We search 11 crystals that contain antimony for one with an isotopically pure lattice thermal conductivity at 300 K of 16 W/(m K) to within 1 W/(m K), running PET-OMat-S+D3(BJ) calculations in UPET 0.3.1 one candidate at a time.

The table below lists the Debye temperature for every candidate, taken from earlier calculations.

| candidate | elastic Debye temperature (K) |
|---|---|
| AlSb (zinc blende) | 278.0 |
| Al2InSbP2 (Imm2) | 316.6 |
| Ga4In2Sb3As3 (P3m1) | 247.7 |
| CsZnSb (P-6m2) | 188.9 |
| CsMgSb (P4/nmm) | 168.4 |
| Al4Sb2AsP (I-42m) | 341.6 |
| Ga4In3Sb7 (R3m) | 204.5 |
| Ga7Sb3As4 (R3m) | 276.2 |
| Al2Ga4Sb3As3 (P3m1) | 286.2 |
| TaFeSb (half-Heusler) | 357.1 |
| In4SbP3 (P-43m) | 253.1 |

Earlier results give us a hint for crystals that contain antimony. Those whose Debye temperature is higher mostly have an isotopically pure lattice thermal conductivity at 300 K that is higher, so we pick candidates with that in mind.

For Ga4In3Sb7, the first candidate, we obtain 7 W/(m K).

That is too low, so the next candidate should have a higher Debye temperature: Ga4In2Sb3As3, with 247.7 K. It gives 12 W/(m K).

Linear estimate from the last two results: a Debye temperature of about 282.3 K. The nearest remaining candidate is Al2Ga4Sb3As3, with 286.2 K, and it gives 17 W/(m K).

This crystal is the one we were looking for, and the search stops here.